Calculations in the unnamed code with PBEsol are used here. They should find the share of In replaced by Bi at which InAgO2 (R-3m) reaches a maximum zone-centre vibration frequency of 550.12 cm⁻¹, within 3.00 cm⁻¹. For this search, the available settings are 0, 33.3, 66.7 and 100 %. Values in between cannot be calculated.

The first run, at 66.7 %, gives 562.82 cm⁻¹. Above target. To learn which way to move, a second run is made at 33.3 %. It gives 576.01 cm⁻¹.

Draw a straight line through the last two results. It hits the target at about 99 %. We run the nearest setting, 100 %, and get 550.55 cm⁻¹. The result matches 550.12 cm⁻¹ within the tolerance. We stop here.